For Ba2YCu3O7 (Pmmm), the biaxial strain in the (001) plane giving an in-plane stress of 3.0 GPa within 0.3 GPa is sought through r2SCAN calculations in the unnamed code. We considered exclusively the values -1, -0.5, +0.5 and +1 %.

Starting from −0.5 %, the result is −1.6 GPa. At this stage the result is too low. It is known that more stretching needs more tensile stress. The search therefore moves to +1 %, which yields 3.1 GPa. This lies within the tolerance of the target, so the search ends after two runs. Between the runs, interpolation puts exactly 3.0 GPa at approximately +0.968 %.